Which of 14 crystals with the zinc-blende structure has a volume per atom of 29.325 Å³, within 1.000 Å³? The volume per atom is calculated with optB88-vdW in SIESTA 5.4.2, one candidate at a time. For each candidate, the mean atomic mass is already available:

```
candidate  mean atomic mass (u)
CdS                          72
ZrC                          52
GeTe                        100
GaN                          42
InAs                         95
SiSn                         73
MgS                          28
InSb                        118
SnC                          65
AlP                          29
BAs                          43
SiC                          20
HfC                          95
ZnSe                         72
```

Earlier results for crystals with the zinc-blende structure show that those with a higher mean atomic mass mostly have a larger volume per atom. This guides the choice among the candidates.

Starting with GaN, the result is 11.873 Å³. Too low, so the search moves to a higher mean atomic mass. The choice is GeTe, with 100 u, which gives 39.380 Å³. A linear estimate from the last two results points to a mean atomic mass of about 79 u. The closest remaining candidate is SiSn, at 73 u, which gives 28.561 Å³. Its result meets the target of 29.325 Å³ within the tolerance, and the search among the crystals ends.